Which of 11 sheets that contain tellurium has an interlayer binding energy of 0.2753 J/m², within 0.0070 J/m²? To answer this, we calculated the interlayer binding energy of the candidates one at a time, with LDA in CP2K 2026.2.

The table below lists the layer spacing of the candidates, taken from calculations carried out earlier.

```
candidate                          form  layer spacing (Å)
BiSbTeSe2          parallel, Se over Se              10.60
MoTe2           turned 180°, Te over Te               7.70
Bi2Te3             parallel, Te over Bi              10.48
VTe2             turned 180°, Te over V               6.74
TiTeSe             parallel, Se over Se               6.27
TiTe2              parallel, Te over Ti               6.80
MoTeSe       parallel, Te over a hollow               6.62
InTe               parallel, Te over Te               9.62
GaInTe2      parallel, Te over a hollow               8.51
GeBi2Te4           parallel, Te over Te              14.91
Sc2GeTe2Se2     turned 180°, Se over Te              14.13
```

Earlier results for sheets that contain tellurium show that those with a larger layer spacing mostly have a lower interlayer binding energy, and this was used to guide the choice of candidates.

For MoTe2, the first candidate, the interlayer binding energy turned out to be 0.1111 J/m².

As that fell short of the target, TiTeSe followed, a crystal with a smaller layer spacing (6.27 Å), and it gave 0.2745 J/m².

The search therefore stopped with this crystal as the one being looked for.